The question for ThP (CsCl type) is at which share of P replaced by As its volume per atom reaches 24.11 Å³, within 0.09 Å³. I am answering it with r2SCAN calculations in the unnamed plane-wave code. I can only run calculations at the following settings: 0, 25, 50, 75 and 100 %.

At 0 % I get 22.53 Å³.

First run: extreme setting, value too low. Remaining settings lie on one side. Run at 25 % gives 22.99 Å³.

Drawing a straight line through the last two results, I estimate the target at roughly 86 %. I ran the closest available setting, 75 %, and got 23.90 Å³.

The change was in the right direction but too small. At 100 %, further along, the result is 24.34 Å³.

I end this search without a setting that fits. The results for the neighbouring settings 75 % and 100 % lie on either side of 24.11 Å³, yet both fall outside the tolerance. I report 75 % as the closest, with 23.90 Å³, and note that a straight line between the two results would reach the target at about 87 %.

The following table gathers the runs discussed above, listed in the sequence in which I performed them.

| share replaced (%) | volume per atom (Å³) |
|---|---|
| 0 | 22.53 |
| 25 | 22.99 |
| 75 | 23.90 |
| 100 | 24.34 |